### Matching a required maximum zone-centre phonon frequency without LO shift within a set of crystals of space group P4/mmm that contain nitrogen

Here is a search problem. Which of these 12 crystals of space group P4/mmm that contain nitrogen has a maximum zone-centre phonon frequency without LO shift of 618.0 cm⁻¹ to within 10.0 cm⁻¹? We answer it with UPET 0.3.1 at the PET-MAD-S 1.6 level, one candidate after another. For each candidate, the mean nearest-neighbour distance is known from earlier calculations and is shown in the table.

```
candidate  mean nearest-neighbour distance (Å)
GaInB2N4                                1.8099
Y2Sc5GaN8                               2.2186
Zr3HfN4                                 2.2647
Sc3InN4                                 2.2319
ScBN2                                   2.1042
Y2Sc5InN8                               2.2814
ScInN2                                  2.2856
ScAlN2                                  2.1472
Ti2CN                                   2.1455
Y2Sc5AlN8                               2.1943
RbN3                                    1.6580
ScGaN2                                  2.1848
```

This trend holds for crystals of space group P4/mmm that contain nitrogen in earlier results: a larger mean nearest-neighbour distance mostly comes with a lower maximum zone-centre phonon frequency without LO shift. It helps us decide which candidate to try.

1. The first candidate is RbN3. Its maximum zone-centre phonon frequency without LO shift comes out as 2161.5 cm⁻¹.
2. Since the result exceeds the target, the next candidate has a larger mean nearest-neighbour distance. This is Y2Sc5InN8 (2.2814 Å), which gives 625.4 cm⁻¹.

That matches the target of 618.0 cm⁻¹, so the search ends with this crystal.